ZnFeCoSi (F-43m): the pressure required for a given maximum atomic spin moment

The question was at which pressure the maximum atomic spin moment of ZnFeCoSi (F-43m) reaches 2.422 μB, within 0.008 μB. It was answered by calculations with PBE in VASP. Calculations are restricted to the settings 0, 3, 6 and 9 GPa, and no others can be run.

A value of 2.479 μB was obtained from the first run, at 0 GPa. Since the first run already used an extreme setting and its value came out too high, the search could only continue in one direction. The next run was made at 3 GPa, which gave 2.421 μB. With this result the target of 2.422 μB is reached within the tolerance, and the search was ended after two runs. An interpolation between the runs places exactly 2.422 μB at about 2.95 GPa.